We search 13 films that contain yttrium for a minimum direct gap of 3.165 eV, within 0.100 eV. Each candidate is calculated in turn with PBEsol in VASP.

The table below gives the mean nearest-neighbour distance of every candidate. These values come from earlier calculations.

<table>
<tr><th>candidate</th><th>crystal structure</th><th>film</th><th>mean nearest-neighbour distance (Å)</th></tr>
<tr><td>La2YCu3O6(110)</td><td>C2/m</td><td>3.6 Å</td><td>1.885</td></tr>
<tr><td>YAlO3(11-20)</td><td>R-3c</td><td>5.3 Å</td><td>1.912</td></tr>
<tr><td>LuYO3(11-20)</td><td>P3m1</td><td>5.4 Å</td><td>2.104</td></tr>
<tr><td>Y2O3(0001)</td><td>R-3c</td><td>12.5 Å</td><td>2.171</td></tr>
<tr><td>YInTeSe(11-20)</td><td>R3m</td><td>8.4 Å</td><td>2.862</td></tr>
<tr><td>NaYS2(11-20)</td><td>R-3m</td><td>9.8 Å</td><td>2.679</td></tr>
<tr><td>YVO4(110)</td><td>I4_1/amd</td><td>5.0 Å</td><td>1.797</td></tr>
<tr><td>Y2ScAlO6(11-20)</td><td>P-6m2</td><td>7.0 Å</td><td>1.963</td></tr>
<tr><td>Y2Si2O7(110)</td><td>C2/m</td><td>10.7 Å</td><td>1.739</td></tr>
<tr><td>YScAlN3(11-20)</td><td>P3m1</td><td>4.8 Å</td><td>2.048</td></tr>
<tr><td>Y3AlO6(0001)</td><td>–</td><td>10 Å, Al at the surface</td><td>2.045</td></tr>
<tr><td>YScO3(11-20)</td><td>R3c</td><td>11.1 Å</td><td>2.080</td></tr>
<tr><td>YN(110)</td><td>rock salt</td><td>6.9 Å</td><td>2.219</td></tr>
</table>

Among films that contain yttrium, earlier results link a larger mean nearest-neighbour distance to a smaller minimum direct gap in most cases. This guides the search. The search begins with La2YCu3O6(110), which gives a minimum direct gap of 1.937 eV. The value falls short of the target. A smaller mean nearest-neighbour distance is called for. Y2Si2O7(110) has 1.739 Å and gives 4.273 eV. The last two results suggest, on a straight line, a mean nearest-neighbour distance of about 1.808 Å. So YVO4(110) comes next, with 1.797 Å. It gives 3.133 eV. This crystal meets the target of 3.165 eV. No more candidates need testing.